From 11 germanium-doped crystals, a crystal with a substitution energy of 0.585 eV, within 0.070 eV, was sought. Each candidate was calculated individually with PBEsol in VASP. The distance to the site's neighbours of each candidate, known from earlier calculations, is listed below.

```
candidate,crystal structure,defect,mean distance to neighbours (Å)
NiPdSi,P-62m,"Ge-doped, cell of 27 atoms",2.400
Al4Sb3P,Pmm2,"Ge-doped, +2% biaxial strain in the (001) plane, cell of 32 atoms",2.503
NiPt3Si4,Pm,"Ge-doped, cell of 32 atoms",2.511
Al6Sb5As,Pm,"Ge-doped, cell of 24 atoms",2.469
Al2Pt,antifluorite,"Ge-doped, cell of 24 atoms",2.549
K2Be2AsP,P-6m2,"Ge-doped, cell of 24 atoms",2.216
Ti3TaSi4,Pmmm,"Ge-doped, cell of 32 atoms",2.788
Ga6AsP5,P3m1,"Ge-doped, cell of 36 atoms",2.403
BP,wurtzite,"Ge-doped, cell of 36 atoms",2.051
Al3SbAsP,P3m1,"Ge-doped, +2.4% biaxial strain in the (0001) plane, cell of 24 atoms",2.479
Al4SbAs2P,R3m,"Ge-doped, cell of 32 atoms",2.442
```

The choice was guided by earlier results for germanium-doped crystals, in which a larger distance to the site's neighbours mostly went with a lower substitution energy.

1. The initial candidate, Ge-doped Al3SbAsP, gave a substitution energy of 0.681 eV.
2. The result was too high, so a crystal with a larger distance to the site's neighbours was chosen next: Ge-doped NiPt3Si4, with a distance to the site's neighbours of 2.511 Å. It gave 0.544 eV.

The crystal Ge-doped NiPt3Si4 met the target with 0.544 eV, after two runs.